## Finding a wanted volume per atom among crystals that contain mercury

Using SevenNet-l3i5 in SevenNet 0.13.0, the volume per atom is calculated for candidates from a set of 13 crystals that contain mercury, one after another, until one reaches 24.478 Å³ within 0.700 Å³.

Each candidate's mean atomic mass is known beforehand and appears in the following table.

| candidate | structure | mean atomic mass (u) |
|---|---|---|
| Hg3W | I4/mmm | 196.4 |
| BeHg2Te2Se | I-4m2 | 124.1 |
| Na2HgO2 | I4/mmm | 55.7 |
| GaHg2 | P-62m | 157.0 |
| MgHg2Te3 | I-4m2 | 134.7 |
| ZnHg2Se2S | Cm | 109.4 |
| ZnCd4HgTe3Se3 | Cm | 111.3 |
| AgHgN | P-6m2 | 107.5 |
| CdHgTeSe | Pmm2 | 129.9 |
| CdHgO2 | P3m1 | 86.2 |
| ZnCdHg4Te3Se3 | Cm | 133.3 |
| CdHgO2 | P4/nmm | 86.2 |
| HgGeSnO | R3m | 102.0 |

Among crystals that contain mercury, a higher mean atomic mass has mostly gone with a larger volume per atom in earlier results, and the search makes use of this. The first calculation is made for ZnHg2Se2S and yields 26.964 Å³. Because the last result is too high, the search moves to a crystal with a lower mean atomic mass, namely HgGeSnO (102.0 u). The result is 24.596 Å³. This is close enough to the target of 24.478 Å³, and the search among the crystals ends here.